**Selecting a crystal with a target shear modulus from crystals of space group P3m1 that contain phosphorus**

We searched 10 crystals of space group P3m1 that contain phosphorus for a crystal whose shear modulus equals 24 GPa to within 3 GPa, calculating one candidate at a time with PBEsol in Quantum ESPRESSO 7.5. The table below gives the mean nearest-neighbour distance for each candidate, as obtained in previous calculations.

```json
[
  {"candidate": "InBSbP", "mean nearest-neighbour distance (Å)": 2.20},
  {"candidate": "B2PN", "mean nearest-neighbour distance (Å)": 1.69},
  {"candidate": "AlGaTlP3", "mean nearest-neighbour distance (Å)": 2.39},
  {"candidate": "In2SbP", "mean nearest-neighbour distance (Å)": 2.62},
  {"candidate": "AlB2AsP2", "mean nearest-neighbour distance (Å)": 2.07},
  {"candidate": "GaBSbP", "mean nearest-neighbour distance (Å)": 2.15},
  {"candidate": "GaBPN", "mean nearest-neighbour distance (Å)": 1.77},
  {"candidate": "AlGeP", "mean nearest-neighbour distance (Å)": 2.38},
  {"candidate": "InB2AsP2", "mean nearest-neighbour distance (Å)": 2.09},
  {"candidate": "AlBSbP", "mean nearest-neighbour distance (Å)": 2.15}
]
```

Earlier results for crystals of space group P3m1 that contain phosphorus showed that those with a larger mean nearest-neighbour distance mostly had a lower shear modulus. This guided the choice of candidates.

The search began with AlBSbP, which gave 59 GPa. As the last result was too high, the search moved to a larger mean nearest-neighbour distance and took AlGeP (2.38 Å), giving 47 GPa. The result was too high, so a crystal with a larger mean nearest-neighbour distance was chosen next: In2SbP, with a mean nearest-neighbour distance of 2.62 Å. It gave 23 GPa. With this result, the crystal that was looked for had been found.